The task is to find the biaxial strain in the (001) plane that brings the in-plane stress of AlNi (CsCl type) to 0.6 GPa, within 0.1 GPa. Each run is a calculation with PBE in VASP. The allowed settings are -1, -0.5, +0.5 and +1 %, and no others.

We begin at -0.5 %. The result is -0.5 GPa.
The value so far is too low. We know that more stretching needs more tensile stress. This tells us which side to search. The next setting is +1 %, and it gives 1.2 GPa.
We draw a straight line through the last two results. It meets the target near +0.47 %. We run at +0.5 %, the closest setting, and get 0.6 GPa.
The value matches the target within the tolerance. The search is complete after three runs.

The table that follows repeats each run described above. The runs are given in the order in which they were made.

| strain (%) | in-plane stress (GPa) |
|---|---|
| -0.5 | -0.5 |
| 1 | 1.2 |
| 0.5 | 0.6 |